Setting the volume per atom of VAl3 (I4/mmm) by variation of biaxial strain in the (001) plane

The aim is to find the biaxial strain in the (001) plane that brings the volume per atom of VAl3 (I4/mmm) to 14.370 Å³, within a tolerance of 0.040 Å³. The calculations are carried out with PET-MAD-S 1.6 in UPET. Calculations could be carried out only at the following settings: 0, +1.2, +2.4 and +3.6 %.

The initial run at +1.2 % returned 14.694 Å³. Given that stretching a crystal usually gives it more volume, a value that is too high indicates on which side the next setting should lie. Accordingly, 0 % was chosen and gave 14.396 Å³. The result agrees with the target of 14.370 Å³ within the tolerance, so no further runs are needed. The search took two runs.